**Which of the crystals that contain silicon had the wanted electronic permittivity**

To find which of 15 crystals that contain silicon reached an electronic permittivity of 3.77, within 0.20, candidates were calculated singly with r2SCAN in the unnamed code.

The table below shows the minimum direct gap for every candidate, taken from earlier calculations.

```
candidate,minimum direct gap (eV)
BaNa2SiTe4 (I-42m),1.39
HfSi7C8 (Pm),2.27
Al2SiGeO7 (Cm),4.55
HfSiO4 (P2),5.27
ThSiO4 (I4_1/amd),5.68
GaAuSiSe4 (I-4),1.58
SiC (wurtzite),4.48
MgSiO3 (Cmcm),6.02
ZrHfSi2O8 (Cm),4.98
Cd2SiGeN4 (I-4),2.04
Mg4SiSnO8 (F-43m),3.97
ZrSi5N8 (R-3m),2.16
HfZn2SiO6 (R3),4.18
Mg2SiGeO6 (C2/m),4.58
Hf2SiGeO8 (I-4m2),5.69
```

For crystals that contain silicon, earlier results suggested that a larger minimum direct gap usually meant a lower electronic permittivity, so the search followed that lead.

The search began with MgSiO3, which gave 3.18.

The value was too low, pointing to a smaller minimum direct gap. The next candidate, ThSiO4 with 5.68 eV, gave 3.51.

Fitting a straight line to the two latest results gave a minimum direct gap of about 5.41 eV. The nearest remaining candidate, HfSiO4 with 5.27 eV, yielded 2.79.

The value for HfSiO4 ended up further from the target, so the minimum direct gap evidently did not settle everything. The search proceeded. With the result too low, the next pick was SiC, whose minimum direct gap was smaller at 4.48 eV. It gave 6.59.

A linear estimate from the last two results pointed to a minimum direct gap of roughly 5.07 eV. The closest candidate left was ZrHfSi2O8 (4.98 eV), which gave 3.58.

This crystal met the target, and the search ended there.